## Searching crystals of two elements for a target effective hole mass

Among 13 crystals of two elements, we look for an effective hole mass of 1.055 mₑ, with a tolerance of 0.200 mₑ. The effective hole mass is calculated with LDA in GPAW, one crystal after another. All calculations start from structures relaxed with PBEsol. From earlier calculations, the candidates have the following band gaps.

| candidate | structure | band gap (eV) |
|---|---|---|
| Si5Ge | P2/m | 0.4 |
| BeSe | zinc blende | 3.6 |
| WSe3 | P4/ncc | 0.4 |
| ZnS | P6_3mc | 2.0 |
| ZrO2 | Pca2_1 | 3.8 |
| NaS | P-62m | 0.7 |
| Al2Se3 | R3 | 0.9 |
| P2O5 | Fdd2 | 5.3 |
| WSe3 | P2_1/c | 0.3 |
| ZnF2 | P3_121 | 3.6 |
| GeO2 | R32 | 3.2 |
| BeH2 | P3_121 | 6.4 |
| Al2O3 | C2/m | 4.6 |

In earlier results for crystals of two elements, a larger band gap usually came with a larger effective hole mass. The search makes use of this.

1. The first candidate is ZnF2, and its effective hole mass comes out as 2.758 mₑ.
2. Too high, so we pick a smaller band gap. For Al2Se3, with 0.9 eV, we get 1.123 mₑ.

This crystal is the one we were looking for.